**Reaching a target volume per atom in NiSi2 (fluorite) by adjusting the share of Ni replaced by Pt**

We seek the share of Ni replaced by Pt at which NiSi2 (fluorite) has a volume per atom of 14.513 Å³, to within 0.100 Å³. The answer comes from r2SCAN calculations run in VASP. Calculations are available only at 0, 25, 50, 75 and 100 %.

The first setting tried is 0 %. It gives 13.016 Å³. The opening run, at an outermost setting, returned a value below the target. All remaining candidates lie on one side of it. The search continues with 25 %, which gives 13.783 Å³. A straight line through the last two runs reaches the target at about 49 %. The nearest available setting is 50 %, which gives 14.523 Å³. The target is reached at 50 %, where the value is 14.523 Å³. Altogether three runs were made.

Table 1 gathers the runs described in this section. Each row corresponds to one run, in the order performed.

| share replaced (%) | volume per atom (Å³) |
|---|---|
| 0 | 13.016 |
| 25 | 13.783 |
| 50 | 14.523 |